Calculations with PBE in VASP determine the biaxial strain in the (001) plane at which the strain normal to the plane of HfNi2Si2 (I4/mmm) comes to −1.4 %, within 0.2 %. Settings other than -2.4, -1.2, +1.2 and +2.4 % are not available.

A first run at −1.2 % yields 1.3 %. So far the value is too high, and a crystal that is stretched in a plane usually gets thinner across it. This points to +2.4 %, which gives −2.5 %. The last two runs, joined by a straight line, reach the target at about +1.4 %. The run at +1.2 %, the nearest setting, yields −1.3 %. The target −1.4 % is met within the tolerance, which ends the search after three runs.